Using PBEsol in the unnamed code, we calculate the mean nearest-neighbour distance of GaInSbP (R3m) at several values of the biaxial strain in the (0001) plane until it reaches 2.5126 Å, within 0.0006 Å. Here the available settings are -1.5, -1, -0.5 and 0 %, and results exist for no others.

The search opens with a run at -1.5 %, which gives 2.5052 Å. The result up to now is too low. It is known that stretching a crystal usually moves its atoms apart, so the setting should be changed in that sense, and we therefore try -1 %, obtaining 2.5087 Å. The linear estimate from the last two runs is about -0.44 %, so the next run is at the nearest available setting, -0.5 %. It gives 2.5123 Å. With this result inside the tolerance, the search is finished.